The objective is a mean nearest-neighbour distance of 1.9122 Å for GaInCu2O4 (P-3m1), to within 0.0005 Å, by adjusting the thickness of a film with (10-10) faces. Each run is a MACE-MPA-0 calculation in MACE. Only the following settings can be evaluated: 5.4, 8.2, 10.9 and 13.6 Å.

At 5.4 Å, the initial run gives 1.9021 Å.
The first run, at the extreme setting, fell short of the target. The search is thus confined to one side, and the next run, at 8.2 Å, gives 1.9121 Å.
This meets the tolerance, and the search is complete after two runs.